The question here is what thickness of a film with (001) faces brings the surface energy of Ru (fcc) to 3.45 J/m², to within 0.01 J/m². Calculations with PBEsol in VASP answer it. The settings we could run are 5.6, 9.4, 13.2 and 16.9 Å. Nothing in between was computed.

Starting at 5.6 Å gives 3.53 J/m². First run: an extreme setting, and the value is too high. There is nothing further out in that direction, so the search moves the other way. 13.2 Å gives 3.41 J/m².

Target is somewhere between 5.6 Å and 13.2 Å. Next run at 9.4 Å: 3.45 J/m². That is within the tolerance, so the search stops here.